We search 8 crystals that contain chlorine for one with an effective electron mass of 1.6 mₑ within 0.1 mₑ, calculating the effective electron mass with TPSS in Quantum ESPRESSO 7.5 for one candidate at a time. Before these calculations, the crystal structures are relaxed with r2SCAN.

For each candidate, the minimum direct gap is known from earlier calculations and appears in the table below.

| candidate | structure | minimum direct gap (eV) |
|---|---|---|
| KICl2 | R-3m | 2.56 |
| RbICl2 | R-3m | 2.56 |
| CsCuCl2 | Cmcm | 2.22 |
| CsKNaYCl6 | F-43m | 5.37 |
| CsICl2 | R-3m | 2.65 |
| Cs2TiCl6 | Fm-3m | 2.49 |
| NaAgCl2 | P3m1 | 2.19 |
| Li5PS4Cl2 | Amm2 | 3.06 |

Among crystals that contain chlorine, a larger minimum direct gap mostly goes with a larger effective electron mass in earlier results. We use this trend to choose the next candidate.

1. A first calculation for CsICl2 gives 1.1 mₑ.
2. To bring the value up, we select Li5PS4Cl2, whose minimum direct gap of 3.06 eV is larger, and obtain 1.2 mₑ.
3. The value falls short of the target, and we choose CsKNaYCl6, whose minimum direct gap is larger at 5.37 eV. It gives 1.6 mₑ.

This crystal therefore matches the target of 1.6 mₑ, and the search stops after three runs.